The biaxial strain in the (001) plane at which the minimum direct gap of SiGeO4 (P2_1/c) reaches 2.46 eV, within 0.01 eV, was determined by calculations with PBE in VASP 6.6.1. Calculations are restricted to the settings 0, +0.75, +1.5 and +2.25 %, and no others can be run.

At +2.25 %, the first run gave 2.38 eV. Since the first run already used an extreme setting and its value came out too low, the search could only continue in one direction. The next run was made at +0.75 %, which gave 2.55 eV. A straight line through the last two runs reaches the target at about +1.54 %. The nearest available setting, +1.5 %, was run next and gave 2.46 eV. This lies within the tolerance, and the search was stopped after three runs.